Picking a candidate from crystals of three elements with a given maximum zone-centre phonon frequency without LO shift

The question is which of 10 crystals of three elements has a maximum zone-centre phonon frequency without LO shift of 491.51 cm⁻¹, within 20.00 cm⁻¹. The maximum zone-centre phonon frequency without LO shift is calculated with PET-MAD-S 1.6 in UPET, one candidate at a time. For each candidate, the volume per atom is known from earlier work. The table lists them.

```
candidate  structure  volume per atom (Å³)
HfWSi           P3m1                 17.73
Pd2SiGe         P2_1                 15.19
SrCd2As2       P-3m1                 25.83
GaHgO2      P6_3/mmc                 12.97
ZnCuAu          Imma                 15.52
K5Br2Cl3        C2/m                 33.02
NbTlSi2       P6_3mc                 19.93
GaAlN2         P-4m2                 10.90
Li3AuI4       I4/mmm                 27.49
TaNb3C4        Pm-3m                 11.28
```

For crystals of three elements, previous results suggest that the volume per atom and the maximum zone-centre phonon frequency without LO shift tend to move in opposite directions. So a candidate with a larger volume per atom is likely to have a lower maximum zone-centre phonon frequency without LO shift.

1. First up is GaAlN2, with a maximum zone-centre phonon frequency without LO shift of 697.33 cm⁻¹.
2. Too high. A larger volume per atom should help, so NbTlSi2 is next, with a volume per atom of 19.93 Å³, and it gives 418.00 cm⁻¹.
3. Fitting a straight line to the last two results gives a volume per atom of about 17.55 Å³. The remaining candidate closest to that is HfWSi (17.73 Å³), and it comes out at 422.04 cm⁻¹.
4. Too low. A smaller volume per atom should help, so Pd2SiGe is next, with a volume per atom of 15.19 Å³, and it gives 324.93 cm⁻¹.
5. That goes against the rule of thumb: Pd2SiGe is further from the target, so the volume per atom alone doesn't decide it. To bring the value up, the next candidate needs a smaller volume per atom. That is TaNb3C4, with 11.28 Å³, which gives 481.01 cm⁻¹.

So this crystal is the one, found after five runs.